We seek the strain along [001] under uniaxial stress for which the band gap of ZnF2 (rutile) equals 3.573 eV within 0.007 eV. The calculations are done with PBE using Quantum ESPRESSO. The set of possible settings was limited to -3, -1.5, 0, +1.5 and +3 %.

The starting point is 0 %. It gives 3.513 eV. This is too low. One run does not show which direction to go, so a second run is made at -3 %. It gives 3.573 eV. The result is within the tolerance. No further runs are needed.